A crystal among crystals of four elements with the target band gap

My goal was to find, among 14 crystals of four elements, one whose band gap comes to 1.938 eV within 0.100 eV. I ran GLLB-SC calculations in GPAW for one candidate at a time. The crystal structures I started from were relaxed with PBE. I already had the mean atomic mass for all of them:

```
candidate   structure  mean atomic mass (u)
ZrHfGe2O8         I-4                 45.25
ZnCd2TeS2        Imm2                 80.32
ZnCd3Se3S          Pm                 83.95
MgHg3SeS3          Pm                100.15
MgZnSeS          Pmm2                 50.18
Zn4Te2SeS        P3m1                 78.47
Sn2PbTe2Se     P2_1/m                129.80
AlGaAsP           R3m                 50.65
BaTiH2S2         Pmm2                 41.89
Mg2SiSnN4         I-4                 31.43
Al2Ga2AsP3       Pmm2                 45.16
MgZn3SeS3          Pm                 49.45
Ge2SnTe2Se       P3m1                 99.69
BaSrMg4Bi4      P-3m1                115.81
```

From what we already know about crystals of four elements, a smaller band gap usually comes with a higher mean atomic mass. That guided the next pick. The first crystal I calculated was MgZn3SeS3, which gave 3.347 eV. The result exceeded the target, and a candidate with a higher mean atomic mass was chosen, ZnCd2TeS2 at 80.32 u. This gave 1.188 eV. The last two points, on a straight line, suggest a mean atomic mass of about 69.60 u. Among those left, Zn4Te2SeS is nearest with 78.47 u. It came out at 0.879 eV. The result for Zn4Te2SeS moved away from the target, against the rule of thumb, so the mean atomic mass clearly isn't all that counts. I carried on with the search. As the last result was too low, the search moved to a lower mean atomic mass and took AlGaAsP (50.65 u), giving 1.928 eV. That makes this the crystal I was after, matching 1.938 eV closely enough.